For ZrHfO4 (P2_1), the aim is to find the biaxial strain in the (001) plane at which the mean nearest-neighbour distance comes to 2.077 Å, within 0.002 Å, using PBEsol calculations in Quantum ESPRESSO. Within this work, runs are possible at -1.2, 0, +1.2 and +2.4 % and at no other settings.

Starting at -1.2 %, the calculation gives 2.053 Å.

It is known that stretching a crystal usually moves its atoms apart. With the present value too low, the next run therefore uses +1.2 %, which yields 2.076 Å.

This is within the tolerance, so the search ends here.